Candidates: 9 crystals of three elements. Target minimum direct gap: 0.69 eV, within 0.09 eV. Method: HSE12s in the unnamed plane-wave code, one candidate at a time. The structures were relaxed beforehand with r2SCAN.

For every candidate, the mean atomic mass is already known:

```
candidate        mean atomic mass (u)
Zn5Cd2S7 (R3m)                   55.4
CdZnS2 (I-42d)                   60.5
ZnBeS2 (I-42d)                   34.6
MgZnS2 (I-42d)                   38.5
LaGaO3 (R-3c)                    51.3
Zn5Cd2Te7 (R3m)                 103.2
ZnGeO3 (R3c)                     37.2
Zn5Cd2Se7 (R3m)                  78.9
SrCaSb (I4/mmm)                  83.2
```

Earlier results for crystals of three elements show a trend. Those with a higher mean atomic mass mostly have a smaller minimum direct gap. This guides the choice.

The search starts with MgZnS2. The result is 4.06 eV.

The result is too high. Next is SrCaSb, with a higher mean atomic mass (83.2 u). It gives 0.68 eV.

This crystal fits the requirement. No further candidates are needed.